**A screen of crystals of space group P-62m for a chosen Young's modulus**

Which of 10 crystals of space group P-62m has a Young's modulus of 486 GPa, within 10 GPa? We calculate the Young's modulus with PET-MAD-S 1.6 in UPET 0.3.1, one candidate at a time. Here is the volume per atom for each candidate, taken from earlier calculations.

\begin{tabular}{lr}
\hline
candidate & volume per atom (Å³) \\
\hline
TaP & 18.0 \\
TaAs & 20.1 \\
ScIrSb & 19.0 \\
NaScAg2As2 & 19.8 \\
Y3GeF5 & 17.6 \\
Ca3Ag3As2P & 20.9 \\
TaN & 11.5 \\
TaNb4VN6 & 10.6 \\
CaZrAg2Pb2 & 23.7 \\
K4GeCS6 & 28.1 \\
\hline
\end{tabular}

Earlier results for crystals of space group P-62m give a useful rule. A larger volume per atom mostly comes with a lower Young's modulus. So the volume per atom guides the choice. We start with TaP. The result is 137 GPa. Too low. We move to a smaller volume per atom and pick TaNb4VN6, whose volume per atom is 10.6 Å³. This gives 490 GPa. So this is the crystal we were looking for.